Finding a crystal with a given elastic constant C44 among crystals of space group P-43m

Calculations with MACE-MPA-0 (MACE) were run on one candidate after the other to find which of 12 crystals of space group P-43m has an elastic constant C44 of 56 GPa, with a tolerance of 2 GPa.

For reference, the table below lists the volume per atom of all candidates, taken from earlier calculations.

| candidate | volume per atom (Å³) |
|---|---|
| GaB3Sb4 | 20.8 |
| Ga3In5Ni4 | 18.6 |
| Ga3In5Pt4 | 21.2 |
| Zn4SeS3 | 21.1 |
| NaSrIn3P4 | 28.4 |
| Mg4Cu4AsP3 | 16.7 |
| Zr4CoIr3Sb4 | 20.6 |
| Na3LiI4 | 42.8 |
| Na3TaS4 | 41.0 |
| Ga3In5Pd4 | 21.1 |
| Ga3In5Au4 | 23.2 |
| InB3P4 | 14.8 |

Since, for crystals of space group P-43m, a larger volume per atom has mostly been found together with a lower elastic constant C44, this trend served as a guide for the choice.

First in line is Mg4Cu4AsP3, yielding 36 GPa. Since the value falls short, a candidate with a smaller volume per atom comes next. That is InB3P4 (14.8 Å³), which gives 56 GPa. This matches 56 GPa within the tolerance, and the search ends with this crystal.